We used GPAW with r2SCAN to work out which strain along [100] under uniaxial stress gave TaNbCN (Pm) a density of 9.242 g/cm³, allowing 0.008 g/cm³ either way. Only the settings -3, -1.5, 0, +1.5 and +3 % are admissible for the calculations.

The first run, at 0 %, gave 9.194 g/cm³. At this point the value was too low. We knew that stretching a crystal usually lowers its density, so we moved to -3 %, which gave 9.290 g/cm³.

We drew a straight line through the last two points, which hit the target near -1.5 %. We ran at -1.5 %, the closest setting we had, and got 9.241 g/cm³. This was close enough to 9.242 g/cm³, so no further runs were needed.